**Matching a target transverse speed of sound within crystals that contain boron**

Among 10 crystals that contain boron, I searched for one with a transverse speed of sound of 2.83 km/s, to within 0.10 km/s, calculating candidates one by one with PET-OMat-S in UPET 0.3.1. Below is the mean nearest-neighbour distance of each candidate, taken from earlier calculations.

\begin{tabular}{lrr}
\hline
candidate & structure & mean nearest-neighbour distance (Å) \\
\hline
Mg3BN3 & P4/mmm & 1.766 \\
MnCr2CoB2 & Cm & 2.136 \\
Cu2B2SeS3 & C2 & 2.047 \\
B4P3N & P-43m & 1.801 \\
AlB2AsP2 & I-4m2 & 2.097 \\
ScGaB2O6 & R-3 & 1.527 \\
ScAl2B5N8 & Cm & 1.661 \\
LaMo2B2 & I4/mmm & 2.458 \\
TiCrB & P-62m & 2.286 \\
Ga5BSb5As & Pmm2 & 2.571 \\
\hline
\end{tabular}

For crystals that contain boron, earlier results suggest that the transverse speed of sound is mostly lower when the mean nearest-neighbour distance is larger. I pick the next candidate with this in mind.

1. Starting with AlB2AsP2, I obtain a transverse speed of sound of 4.94 km/s.
2. That is too high, so I take a crystal with a larger mean nearest-neighbour distance: Ga5BSb5As, with 2.571 Å. It gives 2.13 km/s.
3. Drawing a straight line through the two most recent results, the target corresponds to a mean nearest-neighbour distance of roughly 2.453 Å. Of the candidates left, LaMo2B2 (2.458 Å) is nearest, and its result is 2.86 km/s.

This crystal meets the target within the tolerance, and I stopped after three runs.